Target lattice parameter c of LaYMgO4 (I4mm): search over pressure

At which pressure does the lattice parameter c of LaYMgO4 (I4mm) reach 12.12 Å, within 0.01 Å? This is determined by calculations with WC in Quantum ESPRESSO. No settings other than 0, 2, 4 and 6 GPa were considered in the calculations.

First, a run at 4 GPa is performed, giving 12.04 Å. The next run used 2 GPa, which gave 12.08 Å. This setting was chosen on the side indicated by physics, since pressure usually shortens the lattice parameters and the preceding value was too low.

A straight line through the last two runs reaches the target at about 0.0 GPa. The nearest available setting is 0 GPa, which gives 12.12 Å. This value lies within the tolerance, so the search was concluded after three runs.